Task: find which of 11 crystals that contain vanadium has a formation energy of −0.289 eV/atom within 0.050 eV/atom, calculating the formation energy with PBE in VASP for one candidate at a time. The table gives the known mean atomic mass for every candidate.

| candidate | structure | mean atomic mass (u) |
|---|---|---|
| VMnGaCo | P-43m | 58.6 |
| Nb3V3Ru2 | R3m | 79.2 |
| HfVO4 | Pmc2_1 | 48.9 |
| Hf2VMoSi4 | Pmmm | 77.0 |
| CaV4Sb12 | Im-3 | 100.3 |
| Ti3V3C2N4 | C2/m | 31.4 |
| V2Cr4Si5 | Ibam | 40.9 |
| K2VAgS4 | Fddd | 45.7 |
| Zr6VTe2 | P-62m | 94.8 |
| V2RuB2 | P4/mnc | 44.9 |
| V6CoCu | P-6m2 | 53.5 |

For crystals that contain vanadium, earlier results link a higher mean atomic mass mostly to a higher formation energy. The next candidate is picked accordingly.

K2VAgS4 comes first and yields −0.958 eV/atom. Below the target, so a higher mean atomic mass is needed: VMnGaCo, at 58.6 u, gives −0.297 eV/atom. This is the crystal sought. The search took two runs.